Task: find which of 14 crystals that contain tungsten has a formation energy of -1.04 eV/atom, within 0.10 eV/atom. The formation energy is calculated for one candidate at a time with vdW-DF-cx in SIESTA. For each candidate, the mean nearest-neighbour distance from earlier calculations is as follows.

| candidate | mean nearest-neighbour distance (Å) |
|---|---|
| TaWTe2S2 (Cm) | 2.5479 |
| Ni2W3 (P4/mmm) | 2.6327 |
| WSnSe4 (P-6m2) | 2.6671 |
| WS2 (P6_3/mmc) | 2.4169 |
| WMoS6 (Amm2) | 2.2593 |
| Hf3Al2W3C4 (P3m1) | 2.2829 |
| Nb2W2TeSeS6 (Pm) | 2.4671 |
| WMoSe6 (Amm2) | 2.4021 |
| TiWN2 (Pmm2) | 2.1454 |
| TiTaW2 (P4/mmm) | 2.7605 |
| TaWGe (P3m1) | 2.6624 |
| InWO4 (Cmmm) | 1.9901 |
| LaYAg2W4O16 (C2) | 1.9301 |
| Li2ZrWO6 (R3) | 1.9613 |

Among crystals that contain tungsten, a larger mean nearest-neighbour distance has mostly gone with a higher formation energy in earlier results, and the search uses this to choose the next candidate. Run 1: Li2ZrWO6, -2.76 eV/atom. Too low. Moving to a larger mean nearest-neighbour distance, Nb2W2TeSeS6 (2.4671 Å) is calculated and yields -1.00 eV/atom. The search ends with Nb2W2TeSeS6, which gives -1.00 eV/atom. Two runs were needed.